**Finding the strain along [100] under uniaxial stress that gives LaYPt4Si4 (Cmmm) the uniaxial stress I want**

Which strain along [100] under uniaxial stress brings the uniaxial stress of LaYPt4Si4 (Cmmm) to −0.52 GPa, within 0.05 GPa, can be answered with PET-OMAD-S calculations in UPET, and that is what was done here. The calculations can only be done at -1, -0.5, +0.5 and +1 %, not at values in between.

Starting at −0.5 %, the calculation yields −0.24 GPa. The value so far is too high, and since more stretching needs more tensile stress, the next setting to try is −1 %, which gives −0.51 GPa. The result is within the tolerance, which ends the search after two runs.